# Matching a required net spin moment per atom within films with (110) faces that contain platinum

The task is to identify which of 8 films with (110) faces that contain platinum reaches a net spin moment per atom of 1.685 μB within 0.050 μB. Calculations with PBE in FLEUR MaX-R8.1 treat one candidate at a time. The crystal structures used in these calculations had previously been relaxed with PBEsol. Earlier calculations give the density of states near the Fermi level of each candidate, listed in the following table.

```
candidate       crystal structure                     film  DOS within 0.2 eV of the Fermi level (states/eV per atom)
FeNiPt2(110)                 Pmmm                    8.6 Å                                                       1.08
Fe2PdPt(110)                 Pmmm                    6.5 Å                                                       0.85
V2PtIr(110)                     –   8 Å, Pt at the surface                                                       1.26
FeCo2Pt(110)                 Pmmm                    8.4 Å                                                       0.95
CoPt(110)                  P4/mmm                   11.3 Å                                                       1.31
Al3Co5Pt2(110)                  –  10 Å, Pt at the surface                                                       0.92
FePt(110)                  P4/mmm                    3.8 Å                                                       0.94
Fe3Co5Pt2(110)                  –  10 Å, Pt at the surface                                                       0.87
```

For films with (110) faces that contain platinum, earlier results indicate that the density of states near the Fermi level and the net spin moment per atom mostly move in opposite directions: a higher density of states near the Fermi level tends to accompany a smaller value of net spin moment per atom. The choice of candidates follows this.

The search starts with Al3Co5Pt2(110), whose net spin moment per atom comes out as 0.480 μB. Too low a value calls for a lower density of states near the Fermi level, so Fe2PdPt(110) (0.85 states/eV per atom) follows. It gives 1.714 μB. This is the crystal that was looked for, and the search ends.